In this part we want to find the pressure at which the volume per atom of Al2O3 (R-3c) reaches 8.36 Å³, within 0.01 Å³. To answer this we ran calculations with PBEsol in VASP. Our choice was restricted to the settings we could actually run, which were 0, 1.5, 3 and 6 GPa.

We started at 0 GPa and got 8.56 Å³.

Our current value is too high. From physics we expect that pressure lowers the volume per atom. Following that, we chose 3 GPa, and it gave 8.46 Å³.

Following a straight line through the two latest points, the target should be at roughly 6.0 GPa. At 6 GPa, the closest setting available, we get 8.37 Å³.

This meets the target: at 6 GPa, the value is 8.37 Å³, which is close enough to 8.36 Å³. We needed three runs in total.